For HfS2 (single layer), we seek the biaxial strain in its plane that yields an ionisation energy of 6.368 eV to within 0.008 eV, by means of PBEsol calculations in GPAW. No settings other than 0, +0.75, +1.5 and +2.25 % were included in the calculations.

At 0 %, the first run returns 6.306 eV. The starting setting lay at the end of the available range and produced a value that was too low. Only settings on one side are thus admissible, and +1.5 %, tested next, gives 6.423 eV. A linear estimate based on the last two runs places the target near +0.79 %. The closest setting available is +0.75 %, which yields 6.367 eV. This value meets the target within the tolerance, and no further calculations are required.